For Al2Ga2SnO8 (C2/m) we seek the biaxial strain in the (001) plane that brings its minimum direct gap to 2.87 eV, allowing a tolerance of 0.01 eV. The calculations are run with PBEsol in VASP. It should be borne in mind that the computations are limited to -1, 0, +1 and +2 %.

Starting at +1 %, the result is 2.69 eV. Too low so far. To learn which way the value moves, we add a run at 0 %, which yields 2.79 eV. From a linear estimate, about -0.8 % should hit the target. The closest available setting is -1 %, and its result is 2.87 eV. That result is close enough to the target of 2.87 eV, and the search ends after three runs.